The question for this part of the work was which of 11 single layers reaches an electron affinity of 3.66 eV, within 0.07 eV. We answered it with PBEsol+SOC calculations in GPAW, one candidate after another. Structural relaxation had already been carried out with PBE before these values were calculated.

For each of the candidates, the band gap is available from previous calculations, as shown below.

| candidate | band gap (eV) |
|---|---|
| ZrSe2 | 0.3 |
| WSe2 | 1.2 |
| Zr2Se3S | 0.4 |
| ZrSeS | 0.4 |
| HfTiSe2S2 | 0.0 |
| ZrS2 | 1.1 |
| Zr2SeS3 | 0.7 |
| HfO2 | 3.5 |
| TeO2 | 2.4 |
| WS2 | 0.0 |
| MoSe2 | 1.3 |

Within single layers, earlier results show the band gap and the electron affinity moving in opposite directions for the most part, with a larger band gap mostly meaning a smaller electron affinity, and this informed the order of the search. For Zr2Se3S, the first candidate, the electron affinity turned out to be 5.30 eV. Since the value lay above the target, the next candidate was TeO2, which has a larger band gap of 2.4 eV, and its calculation returned 3.69 eV. With this result the sought crystal had been found, and no further candidates were examined.